The task is to find the share of Ga replaced by Al at which the formation energy of GaInP2 (P3m1) reaches −0.4064 eV/atom, within 0.0050 eV/atom. This is answered by calculations with MACE-MPA-0 in MACE. Calculations can be carried out only at the following settings: 0, 25, 50, 75 and 100 %.

At 0 %, the first calculation yields −0.3001 eV/atom. The first run, at the extreme setting, gave a value that was too high, which leaves only one direction open. The run at 25 % comes next and yields −0.3276 eV/atom.

Drawing a straight line through the last two points puts the target near 97 %. The next run is therefore made at 100 %, the nearest available setting, and gives −0.4044 eV/atom. The result agrees with the target of −0.4064 eV/atom within the tolerance, so the search is complete after three runs.

The runs described above are listed in the table below, in the order in which they were carried out.

```
share replaced (%)  formation energy (eV/atom)
0                                      −0.3001
25                                     −0.3276
100                                    −0.4044
```